Here the biaxial strain in the (001) plane is varied until the phonon-limited hole mobility at 300 K normal to the strained plane of AlGa2N3 (I-4m2) comes to 72 cm²/(V s), allowing 1 cm²/(V s) either way. Each run is a PBEsol calculation in Quantum ESPRESSO 7.5. The mobility also draws on other calculations: HSE06 bands from VASP, and GGA electron–phonon couplings from Quantum ESPRESSO. Of all the settings one might want, only -1, -0.5, 0, +0.5 and +1 % can actually be computed.

Starting at +0.5 %, the calculation gives 55 cm²/(V s). Since the result is too low and a single run cannot tell the direction, I checked −0.5 % as well. The result there is 69 cm²/(V s). That moved in the right direction but not far enough. Going further, to −1 %, gives 72 cm²/(V s). This result is close enough to 72 cm²/(V s), and the search ends after three runs.